Locating the biaxial strain in the (111) plane at which TiC (rock salt) reaches a target volume per atom

TiC (rock salt): the biaxial strain in the (111) plane is sought at which the volume per atom equals 10.21 Å³ within 0.02 Å³. Runs use PET-OMat-S in UPET. The available settings are limited to 0, +1, +2 and +3 %.

The first run, at +3 %, gives 10.63 Å³. The result so far is too high, and stretching a crystal usually gives it more volume. This points to +2 %, which gives 10.48 Å³.

A straight line through the last two runs reaches the target at about +0.2 %. The nearest available setting, 0 %, gives 10.20 Å³. This meets the target of 10.21 Å³ within tolerance, so no further runs are needed.